### A target shear modulus among crystals that contain nickel

The task is to find, among 10 crystals that contain nickel, a crystal with a shear modulus of 51 GPa, to within 2 GPa, calculating one candidate at a time with LDA in CP2K 2026.2. Here is the formation energy for each candidate, taken from earlier calculations:

| candidate | structure | formation energy (eV/atom) |
|---|---|---|
| Al2Ni | antifluorite | −0.454 |
| Ni3Ge | Cu3Au type | −0.310 |
| Ni3Sn2Bi2 | Cm | −0.014 |
| NiO | R-3m | −0.795 |
| NiTe2 | Pa-3 | −0.118 |
| Al2GaNi2 | P3m1 | −0.596 |
| NiSi2 | fluorite | −0.386 |
| InNiSb | half-Heusler | −0.130 |
| ZrNi3 | Cu3Au type | −0.467 |
| Ni3Sn2Sb2 | C2/m | −0.135 |

Earlier results for crystals that contain nickel show that a higher formation energy mostly goes with a lower shear modulus, and we use that to pick the next candidate. Beginning with ZrNi3, we get a shear modulus of 78 GPa. We're above the target, so we pick InNiSb, whose formation energy of −0.130 eV/atom is higher. That gives 37 GPa. A straight line through the last two results puts the target at a formation energy of about −0.245 eV/atom. Among the candidates left, Ni3Ge comes nearest with −0.310 eV/atom, and it gives 105 GPa. The linear estimate from the last two results is a formation energy of about −0.167 eV/atom. Of those left, Ni3Sn2Sb2 is nearest, with −0.135 eV/atom, and it comes out at 50 GPa. That matches the target of 51 GPa, so this is the crystal the search was after.